It was to be determined at which biaxial strain in the (001) plane the minimum direct gap of HfSiSn2O8 (Pmmm) comes to 1.26 eV within 0.03 eV. Calculations were performed with CP2K at the PBE level. All structures had been relaxed previously, using r2SCAN. For this search, computations are limited to the settings -2, -1, 0, +1 and +2 %.

Initially, 0 % was used, and 1.58 eV was obtained. The first value lies above the target. To establish which way to proceed, a second run was carried out at +1 %. The result was 1.43 eV. A linear estimate from the two most recent runs gives about +2.1 %. Since +2 % is the nearest available setting, it was used. The result was 1.27 eV. The tolerance is met, and the search is concluded with three runs in total.